# Search over biaxial strain in the (001) plane for a target strain normal to the plane of TaNbO5 (Pm)

The question addressed was at what biaxial strain in the (001) plane the strain normal to the plane of TaNbO5 (Pm) would be -1.230 %, with a tolerance of 0.100 %. It was answered by a series of PET-MAD-S 1.6 calculations in UPET 0.3.1. Only the settings -2, -1, +1 and +2 % were accessible to the calculations.

Starting at -1 %, the calculation gave a value of 0.639 %.

The current value was too high, and because a crystal that is stretched in a plane usually gets thinner across it, the search turned to the side this implied. At +1 % the result was -0.627 %.

A linear estimate put the target at approximately +2.0 %. The closest setting that could be used was +2 %, where the result was -1.216 %.

This met the target of -1.230 % within the tolerance, and no further runs were made.